### Finding the biaxial strain in the (100) plane that gives ZrSnAs2I2 (P2/m) the wanted density

Question: which biaxial strain in the (100) plane brings the density of ZrSnAs2I2 (P2/m) to 5.683 g/cm³, within 0.007 g/cm³? We use PBE+D3(BJ) calculations in GPAW to find out. The available settings are 0, +1, +2 and +3 %. No other values can be used.

The first run is at 0 %. It gives 5.744 g/cm³.

With +1 % we get 5.704 g/cm³. We chose this setting because the last value was too high and stretching a crystal usually lowers its density.

Right direction, too small a step. We continue to +2 %. The result is 5.667 g/cm³.

We stop here. The target of 5.683 g/cm³ lies between the values from +1 % and +2 %, and no setting lies between them. Both values are outside the tolerance. +2 % comes closest with 5.667 g/cm³. Interpolation gives an estimate of about +1.6 %.